The question for this entry: at which biaxial strain in the (0001) plane does the strain normal to the plane of ZrSnO3 (R3m) reach −0.563 %, within 0.100 %? We answer it with PET-MAD-S 1.6+D3(BJ) calculations in UPET. Only -1, -0.5, +0.5 and +1 % are available as settings for a run.

A first calculation at −0.5 % yields 0.595 %. The current result is too high. It helps to recall that a crystal that is stretched in a plane usually gets thinner across it. Following that, we moved to +1 %, with a result of −1.209 %.

A straight line through the last two runs reaches the target at about +0.46 %. The nearest setting we can use is +0.5 %, and it gives −0.604 %. The result lies within the tolerance, and we stop the search at this point.

To keep the record complete, every run described above appears in the table below, earliest first.

| strain (%) | normal strain (%) |
|---|---|
| −0.5 | 0.595 |
| 1 | −1.209 |
| 0.5 | −0.604 |